At which share of Zn replaced by Cd does the mean nearest-neighbour distance of MgZn5O6 (C2) reach 2.019 Å, within 0.007 Å? Calculations with PBE in CP2K are used to answer this. Calculations are available at 0, 20, 60, 80 and 100 % and at no other settings.

A first calculation is made at 80 % and returns 2.082 Å. Because one result cannot indicate the direction, and this one lies above the target, a second point at 60 % is calculated. It comes out at 2.072 Å. Moving the same way as before, but further, the next run at 0 % gives 2.005 Å. A straight line through the last two runs reaches the target at about 13 %. The nearest available setting is 20 %, which gives 2.022 Å. With this result inside the tolerance, the search stops here, having taken four runs.